At what share of Sb replaced by P does the volume per atom of GaInSb2 (P3m1) reach 22.730 Å³, within 0.500 Å³? To be settled by PET-OMat-S+D3(BJ) calculations in UPET 0.3.1. Calculations are limited to the settings 0, 16.7, 50, 83.3 and 100 %.

At 16.7 % the result is 30.159 Å³. That is above the target. With only one point the direction is unclear, so a second run at 0 %, giving 31.958 Å³. From a linear estimate the target lies at about 86 %. The run at 83.3 %, as near as is available, gives 24.107 Å³. Drawing a straight line through the last two points puts the target near 98 %. The closest setting on offer is 100 %. Result: 22.852 Å³. Inside the tolerance, so search finished. Total: four runs.